The task is to find, among 11 sheets that contain selenium, one whose ionisation energy is 6.060 eV to within 0.080 eV. Each candidate is calculated in turn with LAK in VASP. These calculations start from structures that had already been relaxed with rev-vdW-DF2.

We start from known values. The band gap of each candidate has been calculated before, and the table shows the results.

<table>
<tr><th>candidate</th><th>form</th><th>band gap (eV)</th></tr>
<tr><td>PdSeO3</td><td>2 layers</td><td>1.5</td></tr>
<tr><td>PtSn3Se8</td><td>2 layers</td><td>1.3</td></tr>
<tr><td>WSe2</td><td>single layer</td><td>1.8</td></tr>
<tr><td>Ge4TeSe3</td><td>2 layers</td><td>0.8</td></tr>
<tr><td>Sn2SeS</td><td>2 layers</td><td>1.1</td></tr>
<tr><td>Ge2SeS</td><td>2 layers</td><td>1.4</td></tr>
<tr><td>GeSe</td><td>2 layers</td><td>1.3</td></tr>
<tr><td>B2SeC</td><td>2 layers</td><td>0.9</td></tr>
<tr><td>ZrSe2</td><td>4 layers</td><td>0.8</td></tr>
<tr><td>CdPSe3</td><td>2 layers</td><td>2.1</td></tr>
<tr><td>SnSe</td><td>3 layers</td><td>1.2</td></tr>
</table>

Earlier calculations on sheets that contain selenium show that the ionisation energy mostly increases with the band gap. This rule, which we apply only to sheets that contain selenium, guides the choice.

For the first candidate, ZrSe2, we obtain an ionisation energy of 5.939 eV. Too low. We therefore choose B2SeC, whose band gap is larger (0.9 eV), and find 3.997 eV. The result for B2SeC moved away from the target, against the rule of thumb. So the band gap is not all that counts, and we continue. We are below the target, so we move to CdPSe3, with a larger band gap of 2.1 eV. Its result is 6.078 eV. The result fits the target of 6.060 eV, so this is the crystal we wanted. In all, the search took three runs.